### Determination of the biaxial strain in the (001) plane that gives C (diamond) a prescribed in-plane stress

The in-plane stress of C (diamond) depends on the biaxial strain in the (001) plane. The setting at which it reaches -32.230 GPa, within 3.000 GPa, is located here by calculations with PBEsol in Quantum ESPRESSO. The available settings are restricted to -2.4, -1.2, +1.2 and +2.4 %, and no intermediate values can be computed.

At +2.4 %, the starting point, the result is 25.773 GPa. At this stage the result is too high. It is known that more stretching needs more tensile stress, and the search therefore moves to -1.2 %, where the value is -14.718 GPa. On a linear estimate from the preceding two runs, the target should be met near -2.8 %. The next run is at -2.4 %, the nearest setting available, and gives -30.767 GPa. The result is thus close enough to the target, and the search is complete after three runs.